We look for a net spin moment per atom of 1.40 μB, within 0.05 μB, among 9 crystals that contain samarium, calculating one candidate at a time with PBEsol in VASP 6.6.1.

We start from the density of states near the Fermi level values of the candidates, which come from earlier calculations:

| candidate | DOS within 0.2 eV of the Fermi level (states/eV per atom) |
|---|---|
| SmGa2FeNi (I-4m2) | 2.4 |
| SmAgO2 (P6_3/mmc) | 1.3 |
| SmYAu2Bi4 (P4mm) | 1.3 |
| SmNiPtSi2 (I4mm) | 2.0 |
| SmIn5Rh (P4/mmm) | 1.7 |
| SmFe2Pb2 (I4/mmm) | 2.4 |
| LaSmCu2Rh2 (Imm2) | 1.9 |
| Sm2TeS2 (P-3m1) | 3.1 |
| SmAsSe (P4/nmm) | 2.8 |

For crystals that contain samarium, earlier results suggest that the net spin moment per atom is mostly larger when the density of states near the Fermi level is higher. We let this guide the search. The first candidate is SmAsSe, with a net spin moment per atom of 1.70 μB. Since the value is too high, the next candidate has a lower density of states near the Fermi level: SmGa2FeNi with 2.4 states/eV per atom, giving 1.43 μB. That matches 1.40 μB closely enough, and we have found our crystal.